Among 10 crystals of space group P-6m2, the question is which has a Fermi velocity of 9.9 ×10⁵ m/s, within 0.2 ×10⁵ m/s. To answer it, candidates are calculated in turn with r2SCAN in VASP 6.6.1. Before these calculations, the structures had been relaxed with another method, PBE.

The mean atomic mass of each candidate is already known and is listed in the table below.

```
candidate  mean atomic mass (u)
NdGaGe                     95.5
AlPb3                     162.1
Ni2CuMo                    69.2
Ni2CuPt                    94.0
FeBC                       26.2
WMoSb2                    130.8
Mn2PbSb                   109.7
SrPbP                     108.6
TaNbN2                     75.5
LiLaAg                     84.6
```

Within crystals of space group P-6m2, the Fermi velocity has mostly been higher where the mean atomic mass is higher, according to earlier results. This rule, limited to crystals of space group P-6m2, steers the choice of candidates.

First calculated is LiLaAg, and the result is 3.6 ×10⁵ m/s. The result falls short, and the next choice is AlPb3, whose mean atomic mass of 162.1 u is higher. It yields 9.9 ×10⁵ m/s. That is within the tolerance of the target, and this crystal is the one we wanted.